Goal: find the share of Se replaced by S that brings the lattice parameter c of InSe (R3m) to 24.7741 Å, give or take 0.0400 Å. Method: r2SCAN+rVV10, code: the unnamed code. Runs are possible only at 0, 25, 50, 75 and 100 %.

We start at 25 % and get 24.9793 Å. That is too high, and a single run does not tell us which way to go, so we make a second run at 75 %. It gives 24.5579 Å. A linear estimate from the last two runs points to about 49 %. We run at the closest available setting, 50 %, and get 24.7883 Å. The result lies within the tolerance, and we stop the search at this point.